For GaInO3 (R32), the strain along [0001] under uniaxial stress is changed until the mean nearest-neighbour distance comes to 2.0367 Å, within 0.0004 Å. Method: MACE-MPA-0+D3(BJ). Program: MACE 0.3.16. Runs are available only at -1.5, -0.75, 0, +0.75 and +1.5 %.

The first run is at +1.5 %. It gives 2.0431 Å. So far the value is too high. The search moves to 0 % because stretching a crystal usually moves its atoms apart. Result: 2.0388 Å.

A linear estimate from the last two runs puts the target at about -0.73 %. The next run is at -0.75 %, the nearest setting. Result: 2.0368 Å. This is within the tolerance. The search ends.

For reference, the table repeats all runs in the order they were carried out.

\begin{tabular}{lr}
\hline
strain (\%) & mean nearest-neighbour distance (Å) \\
\hline
1.5 & 2.0431 \\
0 & 2.0388 \\
-0.75 & 2.0368 \\
\hline
\end{tabular}